Which of 11 crystals that contain tin has a band gap of 1.38 eV, within 0.20 eV? The band gap is calculated for one candidate at a time, with HSE06+D3 in VASP 6.6.1.

The mean nearest-neighbour distance of every candidate is known from earlier calculations. It is listed in the following table.

| candidate | structure | mean nearest-neighbour distance (Å) |
|---|---|---|
| SnH22C16Br6N2F2 | P-1 | 1.32 |
| SnH9C3Br | P2_1/m | 1.27 |
| SnS2 | P6_3mc | 2.56 |
| SnH9C3Cl | P2_1/m | 1.26 |
| FeSn2C6N6 | P-3 | 1.35 |
| PtSn3S8 | P-3m1 | 2.45 |
| AlSnPS | P3m1 | 2.42 |
| SnSe2 | CdI2 type | 2.70 |
| SnO | Cmce | 2.13 |
| SnS2 | CdI2 type | 2.56 |
| Ga2SnI6 | R3 | 2.63 |

Among crystals that contain tin, a larger mean nearest-neighbour distance mostly goes with a smaller band gap, according to earlier results. The search made use of this. The search begins with Ga2SnI6, which gives 2.67 eV. This exceeds the target. SnSe2 is chosen next, since its mean nearest-neighbour distance of 2.70 Å is larger. The result is 1.45 eV. This crystal is the one sought. The search needed two runs in total.